Calculations with r2SCAN+rVV10 in the unnamed code are used to find, among 13 films with (11-20) faces, a crystal with a density of states near the Fermi level of 0.731 states/eV per atom, within 0.020 states/eV per atom. The candidates are treated one at a time. Previous calculations have established the mean nearest-neighbour distance of each candidate. The table below presents these values.

\begin{tabular}{lrrr}
\hline
candidate & crystal structure & film & mean nearest-neighbour distance (Å) \\
\hline
NbN(11-20) & WC type & 11.7 Å & 2.170 \\
LaI(11-20) & NiAs type & 8.0 Å & 3.249 \\
Al3NiPt(11-20) & P3m1 & 6.2 Å & 2.444 \\
LiNiSO(11-20) & P3m1 & 7.5 Å & 1.937 \\
CoPtSi4(11-20) & R-3m & 3.9 Å & 2.317 \\
MoGeO2(11-20) & R-3m & 5.6 Å & 2.023 \\
TaWC(11-20) & P3m1 & 9.2 Å & 2.107 \\
LiOsO3(11-20) & R-3c & 7.6 Å & 1.854 \\
Al3Ni2(11-20) & P-3m1 & 4.0 Å & 2.399 \\
ThAl2(11-20) & P6/mmm & 8.8 Å & 2.799 \\
Ta2BP(11-20) & R-3m & 10.0 Å & 2.284 \\
WSiC2(11-20) & P3m1 & 6.2 Å & 1.876 \\
Zr2TaSiC4(11-20) & P3m1 & 8.5 Å & 2.004 \\
\hline
\end{tabular}

In selecting candidates, use is made of the observation, based on earlier results for films with (11-20) faces, that a larger mean nearest-neighbour distance is mostly associated with a higher density of states near the Fermi level. As the first candidate, Zr2TaSiC4(11-20) is calculated, yielding a density of states near the Fermi level of 0.259 states/eV per atom. To raise the result, a candidate with a larger mean nearest-neighbour distance is selected, namely ThAl2(11-20) (2.799 Å). It yields 0.744 states/eV per atom. With this result, the crystal sought has been found, the target of 0.731 states/eV per atom having been met after two runs.